The question is which of 12 crystals of space group P-3m1 has a basal-plane product of resistivity and mean free path of 12.994 ×10⁻¹⁶ Ω m², within 0.300 ×10⁻¹⁶ Ω m². The basal-plane product of resistivity and mean free path is calculated for one candidate at a time with PBE in VASP. The following table lists the candidates together with their volume per atom, taken from earlier calculations.

<table>
<tr><th>candidate</th><th>volume per atom (Å³)</th></tr>
<tr><td>Al3Pd2</td><td>16.26</td></tr>
<tr><td>ZrNb2CN2</td><td>11.40</td></tr>
<tr><td>Al3Ni2</td><td>13.88</td></tr>
<tr><td>Zr2CrCN2</td><td>11.31</td></tr>
<tr><td>ZrHf</td><td>22.92</td></tr>
<tr><td>FeNi2Ir</td><td>12.36</td></tr>
<tr><td>HfTa2C3</td><td>11.62</td></tr>
<tr><td>Zr3CN2</td><td>12.47</td></tr>
<tr><td>Al3Pt2</td><td>16.29</td></tr>
<tr><td>Co3Cu2</td><td>12.73</td></tr>
<tr><td>Zr2NbCN2</td><td>11.95</td></tr>
<tr><td>Al3Rh2Ru</td><td>13.46</td></tr>
</table>

Earlier results for crystals of space group P-3m1 show that those with a larger volume per atom mostly have a larger basal-plane product of resistivity and mean free path. This guides the choice of the next candidate.

The first calculation, for Co3Cu2, yields a basal-plane product of resistivity and mean free path of 9.556 ×10⁻¹⁶ Ω m².

Being below the target, the result points to a crystal with a larger volume per atom. For Al3Pt2, with 16.29 Å³, the calculation gives 14.392 ×10⁻¹⁶ Ω m².

A straight line through the two latest results reaches the target at a volume per atom near 15.26 Å³. With 16.26 Å³, Al3Pd2 is the nearest remaining candidate and gives 12.714 ×10⁻¹⁶ Ω m².

With this result the search among the crystals is complete, after three runs.